Picking out a crystal of wanted density from crystals that contain phosphorus

Among 11 crystals that contain phosphorus, we look for a density of 9.34 g/cm³ within 0.30 g/cm³. Candidates are run one after another with PBE in VASP.

For guidance, the known mean atomic mass of every candidate is listed here.

```
candidate           mean atomic mass (u)
Al3GaInAs3P2 (Cm)                   55.2
Li4PH (I4_1/a)                      10.0
NaCrP2S7 (C2)                       32.9
YPO4 (I4_1/amd)                     30.6
Al2GaInP4 (P-42m)                   45.3
CaZnPI (R3m)                        65.8
B3SbP2 (Cc)                         36.0
Ga3AsP2 (Cc)                        57.7
Ta3NbP4 (Pmm2)                      95.0
AlFe6PN2 (I-42m)                    42.1
GaIn2B3P3N3 (P31m)                  38.9
```

For crystals that contain phosphorus, earlier results mostly pair a higher mean atomic mass with a higher density. Candidates are picked with this in mind. For NaCrP2S7, the first candidate, the result is 2.19 g/cm³. The value lies below the target. Next is Ta3NbP4, whose mean atomic mass of 95.0 u is higher, and it gives 9.89 g/cm³. The value lies above the target. Next is CaZnPI, whose mean atomic mass of 65.8 u is lower, and it gives 3.76 g/cm³. In short, no crystal was found for the target of 9.34 g/cm³ after three runs. Judging by the results and the search rule, the mean atomic mass should lie between 65.8 u and 95.0 u, and no candidate left untried lies there. The closest so far is Ta3NbP4's 9.89 g/cm³.